This page follows a search among 13 films that contain selenium for a minimum direct gap of 1.822 eV, within 0.060 eV. Each candidate gets its own PBEsol calculation in the unnamed plane-wave code. For each candidate, we already know the mean nearest-neighbour distance from previous calculations. The table collects these values.

| candidate | crystal structure | film | mean nearest-neighbour distance (Å) |
|---|---|---|---|
| NaAuSe(11-20) | P6_3/mmc | 8.8 Å | 2.59 |
| Zn2Cd2SeS3(11-20) | R3m | 10.0 Å | 2.38 |
| Pb2SeS(110) | P2/m | 11.0 Å | 2.79 |
| Mg2Cd3Te3Se2(010) | Cm | 8.9 Å | 2.62 |
| Hf2SeO3(001) | – | 10 Å, Se at the surface | 2.18 |
| ZnCdSeS(11-20) | R3m | 12.0 Å | 2.39 |
| Hg2TeSe(11-20) | P3m1 | 4.5 Å | 2.60 |
| MgCd5SeS5(10-10) | P31m | 12.4 Å | 2.47 |
| Hg5Te2Se2S(11-20) | R3m | 8.8 Å | 2.61 |
| ZnAl4As4Se(11-20) | R3m | 6.0 Å | 2.42 |
| Ge3SnTe2Se2(010) | Cm | 8.2 Å | 2.65 |
| CdHg4Te4Se(11-20) | R3m | 6.8 Å | 2.72 |
| Zn4Se3S(11-20) | R3m | 9.8 Å | 2.36 |

For films that contain selenium, earlier results link a larger mean nearest-neighbour distance to a smaller minimum direct gap in most cases, and we pick candidates accordingly.

1. First comes Pb2SeS(110), with a result of 0.650 eV.
2. This is too low, so we move to a crystal with a smaller mean nearest-neighbour distance: MgCd5SeS5(10-10), with 2.47 Å. It gives 1.790 eV.

This crystal meets the target of 1.822 eV, so the search ends after two runs.